Exercise: at which biaxial strain in the (001) plane does the mean nearest-neighbour distance of Al4Co2RhRu (I4/mmm) reach 2.537 Å, within 0.001 Å? Calculations with SevenNet-l3i5 in SevenNet answer this. We may compute the crystal at -1.5, -0.75, 0, +0.75 and +1.5 % and at no other setting.

The first run, at 0 %, gives 2.524 Å. With the value too low and given that stretching a crystal usually moves its atoms apart, the search moves to +1.5 %. Result: 2.538 Å. This is within the tolerance, and the search stops here, after two runs. Between the runs, an interpolation puts exactly 2.537 Å at about +1.393 %.